**Screening crystals of space group Cm that contain sulfur for a specified mean nearest-neighbour distance**

It was to be found which of 11 crystals of space group Cm that contain sulfur reaches a mean nearest-neighbour distance of 2.49 Å, within 0.01 Å. For this, the candidates were calculated one at a time with r2SCAN, using VASP 6.6.1.

Below, each candidate is given with its mean atomic mass, which was known in advance.

\begin{tabular}{lr}
\hline
candidate & mean atomic mass (u) \\
\hline
Cd5PbSe3S3 & 92 \\
Ga4Te2Se3S & 80 \\
HfSnS3O & 68 \\
CdHgS2 & 94 \\
Ga2Se2S & 66 \\
Zn6Se5S & 68 \\
ZnBeTeS & 59 \\
Zn3Cd5Te2Se2S4 & 81 \\
Mg6Se5S & 48 \\
Hg4Te2SeS & 146 \\
Au2HgSnSe3S & 123 \\
\hline
\end{tabular}

For crystals of space group Cm that contain sulfur, a higher mean atomic mass has been found in earlier results to go mostly with a larger mean nearest-neighbour distance. The choice was guided by this.

The first candidate taken was Zn6Se5S, and its mean nearest-neighbour distance came out as 2.41 Å.

Too low a result was obtained, and the next candidate, Zn3Cd5Te2Se2S4, was picked for its higher mean atomic mass of 81 u. Its result is 2.47 Å.

To bring the result up, Cd5PbSe3S3 was taken next, as its mean atomic mass of 92 u is higher. It gave 2.59 Å.

The search has been stopped without a match. From the results so far and the rule that guided the search, the wanted crystal should have a mean atomic mass between 81 u and 92 u, but none of the untried candidates falls in that range. The closest result was that of Zn3Cd5Te2Se2S4, with 2.47 Å.